Calculations with PBE, run in GPAW, are used here to find the biaxial strain in the (001) plane that brings the volume per atom of ScBSe3 (I-4m2) to 20.7 Å³ within 0.1 Å³. Not every setting is open to calculation. Runs can be carried out at -1.5, 0, +1.5 and +3 % only.

The first run, at +1.5 %, gives 21.1 Å³. It is well established that stretching a crystal usually gives it more volume. Given that the current value is too high, 0 % is the natural next choice, and it yields 20.6 Å³. This lands close enough to the target of 20.7 Å³, and the search stops there. For exactly 20.7 Å³, interpolation between the runs gives a setting of about +0.30 %.